The search concerned BiSbTe3 (single layer): at which biaxial strain in its plane would its electron affinity be 4.63 eV, within 0.03 eV? It was carried out with PBEsol in VASP. Calculations could be performed at 0, +1.5, +3 and +4.5 %, and at these settings alone.

A first run was made at 0 %. It gave 4.41 eV. A value that was too low came from the first run, which had used the outermost setting. This left settings on a single side, and the run with +3 % that came next gave 4.86 eV. A straight line through the two most recent runs met the target at roughly +1.5 %. Since +1.5 % was the nearest available setting, it was taken next. It gave 4.65 eV. Since the value was within the tolerance, the search concluded, having required three runs in all.

All calculations mentioned in this section appear below, listed in the sequence in which they were run.

| strain (%) | electron affinity (eV) |
|---|---|
| 0 | 4.41 |
| 3 | 4.86 |
| 1.5 | 4.65 |